Finding the biaxial strain in the (010) plane that gives VW3 (Cmmm) a chosen maximum zone-centre phonon frequency without LO shift

Our target is a maximum zone-centre phonon frequency without LO shift of 252 cm⁻¹ for VW3 (Cmmm), within 1 cm⁻¹. We vary the biaxial strain in the (010) plane and calculate each setting with r2SCAN in GPAW. Runs are available at 0, +0.8, +1.6 and +2.4 % and at no other setting, so the answer must be one of these.

A first calculation at 0 % gives 274 cm⁻¹. Our first choice is the setting at one end of the range, and the result is too high. Only one side is left to search. We continue with +0.8 %, which gives 266 cm⁻¹.

A linear estimate from the last two runs points to about +2.20 %. We run at +2.4 %, the closest setting we have, and get 252 cm⁻¹. With this value inside the tolerance, the search is complete after three runs.

Here are all the runs from this section, in the order we carried them out.

```
strain (%)  max. phonon at Γ, no LO shift (cm⁻¹)
0                                            274
0.8                                          266
2.4                                          252
```